Among 13 crystals that contain zinc, we look for one with a band gap of 1.3 eV, to within 0.1 eV. Calculations use LDA in the unnamed code, one candidate per run.

The table below lists the formation energy for each candidate, taken from earlier calculations.

```
candidate,formation energy (eV/atom)
Zn3BeCd4O8 (Pm),-1.510
ZnSnSe2 (R3m),-0.386
Zn5CdSe6 (P3m1),-0.626
ZnCdSe2 (P3m1),-0.577
ZnBe5O6 (Cm),-2.780
La2ZnGaNi8 (P-6m2),-0.382
ZnSb2 (Pa-3),0.123
ZnAl2SiO6 (I4/m),-2.281
InGaZnO4 (R3m),-1.939
Cs2ZnPbBr6 (Pmm2),-1.500
ZnHg2Te3 (Imm2),-0.217
Zn3CuO4 (C2/m),-1.303
Zn2Cd4Te4SeS (C2),-0.436
```

Earlier results for crystals that contain zinc point to a trend. A higher formation energy mostly comes with a smaller band gap, so we pick candidates accordingly.

1. The calculation for Zn3CuO4, our first candidate, gives a band gap of 0.0 eV.
2. That's too low, so next is a crystal with a lower formation energy: InGaZnO4, at −1.939 eV/atom. It gives 1.3 eV.

This crystal meets the target, and the search ends after two runs.